The aim is to find, among 9 crystals of two elements, one with a density of 7.89 g/cm³, give or take 0.30 g/cm³. Candidates are calculated one by one with PBE in Quantum ESPRESSO.

The mean atomic mass of each candidate is already known and is listed below.

```
candidate,structure,mean atomic mass (u)
CaSi,Cmcm,34.1
IrF3,R-3c,62.3
AlNi3,Fm-3m,50.8
SiO2,C2,20.0
Cu3Mo,P-6m2,71.6
ZnCd,WC type,88.9
Fe3O4,Fd-3m,33.1
Mg5Pb,R32,54.8
ZrRu,CsCl type,96.1
```

Earlier results for crystals of two elements show that those with a higher mean atomic mass mostly have a higher density, which helps guide the choice.

1. The first candidate is CaSi, with a density of 2.39 g/cm³.
2. Below target. Next is ZnCd, chosen for its higher mean atomic mass (88.9 u), and it gives 7.77 g/cm³.

This crystal meets the target, so the search is done.